Which of 9 crystals that contain nickel reaches a transverse speed of sound of 1.7 km/s, within 0.1 km/s? To answer this, I computed the transverse speed of sound of one candidate at a time with SevenNet-l3i5 in SevenNet.

From earlier calculations, I compiled the mean nearest-neighbour distance of all candidates, as listed below.

```
candidate    structure  mean nearest-neighbour distance (Å)
NiCu5Sn2          Pmm2                               2.6184
FeCo4Ni3         P-6m2                               2.4808
NiF2          P4_2/mnm                               2.0253
TiAl9Ni2Pt3         R3                               2.5201
Co3Ni2Cu3         P2/m                               2.4757
Mn4FeNiB4         C2/m                               1.9919
GaNi5As         P4/mmm                               2.3962
MnCoNiPd          Pmmm                               2.6027
Co2NiCu           P2/m                               2.4780
```

The choice of candidates was guided by earlier results for crystals that contain nickel, in which a larger mean nearest-neighbour distance was mostly accompanied by a lower transverse speed of sound. I began with GaNi5As and found a transverse speed of sound of 2.4 km/s. The value exceeds the target. I therefore chose a candidate with a larger mean nearest-neighbour distance, namely NiCu5Sn2 (2.6184 Å), and obtained 1.7 km/s. This matches the target of 1.7 km/s within the tolerance, so the search ended here after two runs.